## The Debye temperature of BaSnO3 (cubic perovskite) as the pressure is varied

In this exercise we ask at which pressure the Debye temperature of BaSnO3 (cubic perovskite) reaches 567.6 K, within 4.0 K. We answer the question with PET-OMAD-S calculations in UPET. The calculations in this exercise can only be run at the following settings: 0, 5, 10 and 20 GPa.

The first calculation, at 0 GPa, yields 495.9 K. Run one took an extreme setting and fell short. Settings on one side are all that is left. Trying 5 GPa gives 518.4 K. Fitting a straight line through the last two runs, we expect the target at about 15.9 GPa, so the next run is at 20 GPa, the nearest possible setting. It gives 567.9 K. Since the value now falls within the tolerance, no further runs are needed, and the search finishes after three runs.